**Searching crystals that contain bismuth for a target longitudinal speed of sound**

Goal: among 8 crystals that contain bismuth, one with a longitudinal speed of sound of 6.9 km/s, within 0.1 km/s. Candidates run one by one with r2SCAN in VASP. Mean atomic mass, already known, for each candidate:

```
candidate       structure  mean atomic mass (u)
Nb6BiSb              Pm-3                   111
Ca4Bi2O            I4/mmm                    85
Bi2SeO2            I4/mmm                   106
AlIn2Bi3             P3m1                   147
NbFeBi       half-Heusler                   119
GaIn2Bi2P           I-4m2                   125
YBiO3                P3m1                    69
Mg2BiSb3O12          Cmm2                    45
```

In earlier results for crystals that contain bismuth, the longitudinal speed of sound is mostly lower when the mean atomic mass is higher. This is used to pick candidates. The first candidate, AlIn2Bi3, gives 3.1 km/s. The value lies below the target, and a candidate with a lower mean atomic mass is taken: Mg2BiSb3O12 (45 u), which gives 6.9 km/s. It is within tolerance, so this is the crystal sought.